Which of 14 crystals that contain titanium has a volume per atom of 10.29 Å³, within 0.30 Å³? Calculations with PBE+D3(BJ) in VASP 6.6.1 are run for one candidate at a time. The candidates and their known mean atomic masses are listed below.

| candidate | mean atomic mass (u) |
|---|---|
| TiSi2 (Fddd) | 34.68 |
| Ba7Ti8O24 (P1) | 44.31 |
| Ti3Al (Fm-3m) | 42.65 |
| SrTiO3 (cubic perovskite) | 36.70 |
| TiB6 (P6/mmm) | 16.10 |
| TiNCl (Pmmn) | 32.44 |
| TiAs (P4/mmm) | 61.39 |
| TiRh3 (Cu3Au type) | 89.15 |
| TiAl3 (Cu3Au type) | 32.20 |
| TiN (rock salt) | 30.94 |
| TiZnO3 (R-3) | 32.25 |
| TiSe (CsCl type) | 63.42 |
| TiO2 (Pbcn) | 26.62 |
| BaTiO3 (R3m) | 46.64 |

The choice among candidates rests on a trend seen earlier for crystals that contain titanium. There, a larger volume per atom mostly accompanies a higher mean atomic mass.

1. For the first candidate, TiB6, the volume per atom is 9.05 Å³.
2. The result is below the target. Moving to a higher mean atomic mass leads to TiO2, whose mean atomic mass is 26.62 u. The calculation gives 10.29 Å³.

This is the crystal that was looked for. No further candidate needs to be examined.